## Finding the biaxial strain in the (001) plane that gives TaNb3N4 (Pmm2) the wanted density

The question is at which biaxial strain in the (001) plane the density of TaNb3N4 (Pmm2) reaches 9.28 g/cm³, within 0.03 g/cm³. We answer it with PET-OMat-S calculations in UPET. Runs exist for 0, +1.5, +3 and +4.5 %. Those are the only settings we can pick from.

At 0 %, the first calculation comes out at 9.67 g/cm³. The value so far is too high. We know that stretching a crystal usually lowers its density, so the next setting should lie on the side that corrects this. That points to +3 %, which gives 9.26 g/cm³. This is close enough to the target of 9.28 g/cm³, and we can stop.